## Tuning the volume per atom of GaP (zinc blende) by biaxial strain in the (001) plane

At what biaxial strain in the (001) plane would the volume per atom of GaP (zinc blende) reach 19.719 Å³, within 0.020 Å³? Calculations with PET-OMAD-S+D3(BJ) in UPET were used to find out. Only a fixed set of settings was available for the simulations: -1, -0.5, 0, +0.5 and +1 %.

The initial run was made at 0 % and gave 19.543 Å³. With the current value too low, the search drew on a basic fact: stretching a crystal usually gives it more volume. Following it, the next run was made at +1 % and gave 19.724 Å³.

The value was within the tolerance of the target, which ended the search after two runs. Between the runs, the precise target of 19.719 Å³ corresponded to roughly +0.972 %.